## Selecting films that contain oxygen by ionisation energy

We calculate the ionisation energy of 13 films that contain oxygen one after the other with HSEsol in the unnamed code, until a value lies within 0.2 eV of 8.6 eV. Lattice parameters and atomic positions were fixed at the values from a PBE relaxation. Earlier calculations already provide the band gap for each candidate. These values are:

```
candidate         crystal structure                    film  band gap (eV)
TiSiO4(100)                    Cmmm                   6.3 Å            4.8
SiO2(100)                         –   8 Å, O at the surface            6.4
TaVO5(100)                   Pmn2_1                   3.8 Å            3.7
ZnAlInO4(11-20)                 R3m                   6.6 Å            3.2
SnSiO4(010)                       –  10 Å, O at the surface            2.7
AlInCu2O4(11-20)              P-3m1                   4.7 Å            1.5
LaAgO2(11-20)              P6_3/mmc                   9.6 Å            3.6
MgZn2O3(11-20)                 P3m1                   8.2 Å            3.2
TiO2(110)                      C2/m                   7.2 Å            4.4
HfTiO4(001)                    P2/c                   5.1 Å            4.6
La2AlFeO6(11-20)                R-3                  11.1 Å            3.3
AgReO4(001)                  I4_1/a                  11.6 Å            3.9
MgTiO3(0001)                    R-3                  14.0 Å            3.7
```

The search draws on a trend seen earlier for films that contain oxygen: a larger band gap mostly comes with a higher ionisation energy. We start with SnSiO4(010): 8.2 eV. Too low. Next is ZnAlInO4(11-20), whose band gap is larger at 3.2 eV. Result: 7.3 eV. Against expectation, ZnAlInO4(11-20) moves the result away from the target. The band gap is therefore not the only factor, and further candidates follow. To bring the value up, TiO2(110) is chosen for its larger band gap of 4.4 eV. It yields 8.5 eV. With this result the crystal in question is found, after three runs.